This search looks for the share of P replaced by As at which the mean nearest-neighbour distance of BP (wurtzite) comes to 2.046 Å, within 0.005 Å. Each run uses LDA in GPAW. Only the values 0, 25, 50, 75 and 100 % can be sampled in the calculations.

The first run, at 0 %, gives 1.940 Å. Run one used the outermost setting, and the value came out too low. The remaining settings are all on one side. The search moved to 50 %. This run gave 1.969 Å. The direction was right, but the step was too small. A run further on, at 75 %, gives 1.997 Å. The step went the right way. Going further, to 100 %, gives 2.046 Å. This value is close enough to the target. The search is complete after four runs.